### How the share of Ru replaced by Cu must be set to reach the wanted bulk modulus in ScRu (CsCl type)

We seek the share of Ru replaced by Cu at which ScRu (CsCl type) has a bulk modulus of 118.1 GPa (tolerance 3.0 GPa). The bulk modulus is calculated with PET-OMAD-S, using UPET. The available settings are 0, 25, 50, 75 and 100 %. Runs cannot be performed anywhere else.

The first run, at 25 %, gives 128.4 GPa. Too high, but the direction cannot be judged from one point. A second run at 75 % gives 105.5 GPa. A straight line through the two latest results meets the target near 47 %, so the next run is at 50 %: 117.6 GPa. That is close enough to the target, so we stop here.

Below is a summary of every run, listed in the order in which it was done.

| share replaced (%) | bulk modulus (GPa) |
|---|---|
| 25 | 128.4 |
| 75 | 105.5 |
| 50 | 117.6 |